The aim is to find the biaxial strain in the (001) plane at which the band gap of SiO2 (rutile) reaches 4.758 eV within 0.030 eV. Each run uses PBE in Quantum ESPRESSO. Only the settings -2.4, -1.2, 0, +1.2 and +2.4 % are available for calculation.

At 0 %, the first run yields 5.074 eV. Too high a value results. A second run at +1.2 % is made to find the direction and gives 4.908 eV. The last two runs, joined by a straight line, point to about +2.3 %. The closest available setting, +2.4 %, gives 4.764 eV. This is within the tolerance. The search is complete.